In this example we search 10 crystals that contain oxygen for one with a density of 4.4 g/cm³, within 0.2 g/cm³. Each candidate's density is calculated in turn with SevenNet-0 in SevenNet. We can make use of the mean atomic mass, which is known for every candidate and given in this table.

```
candidate           mean atomic mass (u)
YScSiGeO7 (P1)                        32
La2PtSiO6 (P4/mmm)                    60
BaZrSnPbO6 (P4mm)                     65
La2ZrPbO6 (R32)                       67
HfO2 (P4_2/mnm)                       70
NiBiO3 (R-3c)                         63
SnO2 (I-42d)                          50
HfSi2GeO8 (Immm)                      36
Sr2Zr2Se3O3 (Pmmm)                    64
Y2TaAs3O (Immm)                       86
```

A helpful pattern from earlier results on crystals that contain oxygen is that a higher mean atomic mass usually comes with a higher density. We follow it when choosing.

Our first calculation is for NiBiO3, and it gives 9.2 g/cm³. Too high. Following the rule of thumb, we move to a lower mean atomic mass and try YScSiGeO7 (32 u), which gives 4.0 g/cm³. Fitting a straight line to the last two results, we expect the target near a mean atomic mass of 34 u. We try HfSi2GeO8, the nearest remaining candidate at 36 u, and get 6.2 g/cm³. Here the search finishes, and it has not turned up the crystal we wanted. Based on our results and on the rule used to choose candidates, a mean atomic mass between 32 u and 36 u would be expected, but none of the candidates still untried has one. Of everything we computed, YScSiGeO7's value of 4.0 g/cm³ was the closest.